This search looks for the pressure that gives Ni3Ge (Cu3Au type) a maximum zone-centre phonon frequency without LO shift of 315 cm⁻¹. The tolerance is 2 cm⁻¹. Each run uses PBE in CP2K. The search is limited to 0, 4, 8 and 12 GPa. Runs cannot be made at any other setting.

The opening run uses 0 GPa. It yields 289 cm⁻¹. No setting lies past the one used first. That first value was too low. The search can therefore move in one direction only. It moves to 4 GPa, which gives 300 cm⁻¹. A straight line through the last two runs reaches the target at about 9.5 GPa. The nearest available setting is 8 GPa. It gives 311 cm⁻¹. Right direction, too small a step. The search continues at 12 GPa. It gives 322 cm⁻¹. The search ends without a match. The results for 8 GPa and 12 GPa bracket 315 cm⁻¹. No setting lies between them. Neither is close enough. The best is 8 GPa, which gives 311 cm⁻¹. A line through both results crosses the target near 9.5 GPa.